Question: at which pressure does the mean nearest-neighbour distance of Cu2IN (I-4m2) reach 1.9561 Å, within 0.0030 Å? Calculations with LDA in VASP answer it. Runs are possible only at 0, 2, 4, 6 and 8 GPa.

Starting at 4 GPa, the calculation returns 1.9796 Å.

The current result is too high. It is known that pressure usually brings the atoms closer together. This points to 8 GPa, which gives 1.9568 Å. The value falls within the tolerance. No further run is needed.